## Selecting from crystals that contain bismuth by their band gaps

This section searches 8 crystals that contain bismuth for one with a band gap of 0.19 eV, to within 0.02 eV. Candidates are calculated one at a time with LDA in VASP. The crystal structures were not relaxed with the method used for the properties but, in a preceding step, with rev-vdW-DF2.

Each candidate's mean atomic mass is known from the outset and is listed below.

```
candidate	mean atomic mass (u)
GeSnBi4Te8 (C2/m)	146.29
GeBiSbTe4 (P2_1/m)	130.54
WBiF (P-6m2)	137.27
Ge2BiAsTe5 (P3m1)	118.57
Bi4SeS (P-3m1)	157.83
GeBi2Sb2Te7 (P-3m1)	135.61
Ge2BiSbS5 (P3m1)	70.70
Ge2Bi3SbTe8 (Pm)	136.77
```

For crystals that contain bismuth, it is known from earlier results that the mean atomic mass and the band gap mostly move in opposite directions: those with a higher mean atomic mass tend to have a smaller band gap. This served as a guide in choosing. Starting with Ge2BiAsTe5, the calculated band gap is 0.29 eV. With the result too high, GeBi2Sb2Te7 is chosen next for its higher mean atomic mass of 135.61 u. It gives 0.19 eV. With this result the search is complete: this crystal is the one that was looked for, and it took two runs to find it.